### Setting the mean nearest-neighbour distance of ZnCu7 (P2/m) with the strain along [100] under uniaxial stress: a worked example

In this example we search for a value of the strain along [100] under uniaxial stress. At that value, the mean nearest-neighbour distance of ZnCu7 (P2/m) should be 2.5635 Å, give or take 0.0020 Å. We use MACE-MPA-0 in MACE for every run. Only the following settings can be chosen for a run: -3, -2, -1 and 0 %.

First we try 0 %. We obtain 2.5709 Å.

The current value is too high. Here the physics helps, since stretching a crystal usually moves its atoms apart. The next setting is therefore −2 %. It gives 2.5516 Å.

The last two runs define a straight line. That line hits the target near −0.8 %. We run at −1 %, the nearest setting, and obtain 2.5635 Å.

−1 % is the answer. It gives 2.5635 Å, which meets the target of 2.5635 Å. This took three runs.